This section records a search for the biaxial strain in the (010) plane that brings the in-plane stress of TaNbAsP (Imm2) to 7.207 GPa, with a tolerance of 0.800 GPa. All runs use PET-OMat-S in UPET 0.3.1. Calculations are available only at the following settings: -3, -1.5, +1.5 and +3 %.

A first calculation at −1.5 % gives −3.844 GPa. The next run uses +1.5 % and gives 3.737 GPa. This choice follows from the value so far being too low, since more stretching needs more tensile stress. A linear estimate based on the last two runs gives about +2.9 %. Taking the nearest available setting, +3 %, the result is 7.215 GPa. The result agrees with the target of 7.207 GPa within the tolerance, so the search stops here.

All of the runs mentioned so far are collected below, in the sequence in which they were made.

| strain (%) | in-plane stress (GPa) |
|---|---|
| −1.5 | −3.844 |
| 1.5 | 3.737 |
| 3 | 7.215 |